**The Debye temperature of crystals that contain oxygen: a screening study**

MACE-MPA-0 calculations in MACE, done one candidate at a time, are used to find which of 13 crystals that contain oxygen has a Debye temperature within 10.0 K of 432.6 K.

Earlier calculations provide the volume per atom of all candidates, listed here.

| candidate | volume per atom (Å³) |
|---|---|
| NaLaRu2O6 (P4/mmm) | 12.50 |
| MgZn4O5 (R3m) | 12.38 |
| Na7AgB4O10 (P1) | 12.14 |
| Sr2SiGeO6 (Fm-3m) | 10.72 |
| ZnCuPb2O6 (R3) | 12.54 |
| Ba2LaCu2BiO7 (Pmm2) | 15.68 |
| CaCuO2 (P4/mmm) | 12.10 |
| MnAsPO6 (P312) | 10.38 |
| CaSO3 (Pnma) | 14.29 |
| In4GeO8 (C2/m) | 14.14 |
| Li2ZrWO6 (R3) | 11.29 |
| La3Ti2AlO9 (P4/mmm) | 11.97 |
| Sc2ZrO5 (Cmc2_1) | 13.96 |

Earlier results for crystals that contain oxygen show that those with a larger volume per atom mostly have a lower Debye temperature, and we use this to guide the choice. We start with ZnCuPb2O6, which gives 282.7 K. The result lies below the target, so we pick Sr2SiGeO6, whose volume per atom of 10.72 Å³ is smaller. Its result is 698.9 K. A linear estimate from the last two results places the target near a volume per atom of 11.88 Å³. The nearest remaining candidate is La3Ti2AlO9 (11.97 Å³), which yields 554.8 K. We next take NaLaRu2O6, whose volume per atom of 12.50 Å³ is closest to the linear estimate of 13.03 Å³ from the last two results. It gives 402.8 K. From a straight line through the two most recent results, the target corresponds to a volume per atom of about 12.40 Å³. The closest remaining crystal is MgZn4O5 (12.38 Å³), with a result of 429.3 K. This crystal meets the target within the tolerance, and no further candidates need to be checked.